The aim here is to find the pressure at which AlBN2 (P3m1) attains a maximum zone-centre phonon frequency without LO shift of 1026 cm⁻¹, to within 1 cm⁻¹. The maximum zone-centre phonon frequency without LO shift is computed with PBEsol in VASP. Calculations are available only at the following settings: 0, 2, 4 and 8 GPa.

At 0 GPa, the initial run returns 1019 cm⁻¹. Starting from an end setting, the search obtained a value below the target, so only settings on the opposite side remain under consideration. Of these, 2 GPa is taken next and gives 1026 cm⁻¹. With the result now inside the tolerance, the search ends. It required two runs in all.